### Matching a wanted maximum zone-centre phonon frequency without LO shift among crystals that contain germanium

One by one, 12 crystals that contain germanium can be calculated with PET-OMat-S in UPET 0.3.1. The question is which of them has a maximum zone-centre phonon frequency without LO shift of 297.9 cm⁻¹, within 20.0 cm⁻¹. Earlier calculations supply one number per candidate, the mean nearest-neighbour distance:

| candidate | structure | mean nearest-neighbour distance (Å) |
|---|---|---|
| SiGe | wurtzite | 2.4205 |
| Ru4SiGe | P-6m2 | 2.5016 |
| GeSnO4 | Cmmm | 1.9528 |
| Si3Ge5Sn3C | P3m1 | 2.3992 |
| Ni2Ru2Si3Ge | Pm | 2.3735 |
| Cd2WGeO6 | R3 | 2.0133 |
| Al2PdGe2 | P-3m1 | 2.6518 |
| Hf2NbGeO8 | Pmm2 | 2.0083 |
| InGeSbSe4 | I-4m2 | 2.7422 |
| GeSn2C | I2_12_12_1 | 2.2817 |
| VGeSnC | P-4m2 | 2.2287 |
| Ag4SiGeS6 | P1 | 2.2879 |

Earlier results for crystals that contain germanium show that those with a larger mean nearest-neighbour distance mostly have a lower maximum zone-centre phonon frequency without LO shift. This guides the choice of the next candidate. For Hf2NbGeO8, the first candidate, the result is 688.4 cm⁻¹. The result is too high. Aiming lower, we pick a candidate with a larger mean nearest-neighbour distance, namely Ru4SiGe with 2.5016 Å, and obtain 304.2 cm⁻¹. The value lies within the tolerance, which makes this crystal the answer to the search.